Goal: find the biaxial strain in the (100) plane at which the volume per atom of BaSrHf2O6 (P4/mmm) reaches 13.801 Å³, within 0.030 Å³. We run PBEsol calculations in VASP 6.6.1. The only settings we can calculate are -1, 0, +1 and +2 %.

We start at +2 % and get 14.481 Å³. The current value is too high. Because stretching a crystal usually gives it more volume, the search continues with 0 % and gets 14.037 Å³.

From the last two runs a straight line gives roughly −1.1 %. We take −1 % as the nearest setting. Result: 13.822 Å³. The value is close enough to 13.801 Å³, so the search closes after three runs.